### Selection of a crystal with a target Young's modulus from crystals that contain gallium

The question addressed here is which of 16 crystals that contain gallium has a Young's modulus of 158.4 GPa, within 6.0 GPa. The Young's modulus is calculated with SevenNet-0 in SevenNet, one candidate at a time. The table below gives, for each candidate, the formation energy from earlier calculations.

\begin{tabular}{lrr}
\hline
candidate & structure & formation energy (eV/atom) \\
\hline
AlGaIn2Cd2O8 & C2/m & -1.7499 \\
GaBP2 & P-4m2 & -0.2561 \\
YGa4N5 & R-3m & -0.3341 \\
Ba2GaAuO4 & P4/mmm & -1.6860 \\
Ga2SbAs & P-4m2 & -0.2248 \\
La2GaPd2As & Imm2 & -1.0460 \\
KNaGa2O4 & P1 & -1.7528 \\
Lu2GaInO6 & P-6m2 & -2.7091 \\
Sc2AlGaSiO8 & Cm & -2.7904 \\
AlGa3InN5 & Imm2 & -0.5525 \\
GaIn2As2N & Imm2 & -0.0152 \\
HfZn3Ga3 & R-3m & -0.1623 \\
AlGaSbP & P3m1 & -0.3039 \\
Ti4Ga2FeCo5 & Amm2 & -0.4489 \\
Ga3InSb2As2 & Cmm2 & -0.2042 \\
AlGa3S6 & Cm & -0.7003 \\
\hline
\end{tabular}

Earlier results for crystals that contain gallium show that those with a higher formation energy mostly have a lower Young's modulus. This guides the choice of candidates.

For HfZn3Ga3, the first candidate, the calculated Young's modulus is 77.4 GPa. This is too low, so a crystal with a lower formation energy is taken next: Ba2GaAuO4, whose formation energy is -1.6860 eV/atom. It gives 102.2 GPa. Since the value is too low, a candidate with a lower formation energy follows, namely Lu2GaInO6 with -2.7091 eV/atom. The calculation gives 162.6 GPa. This identifies the crystal sought, after three runs.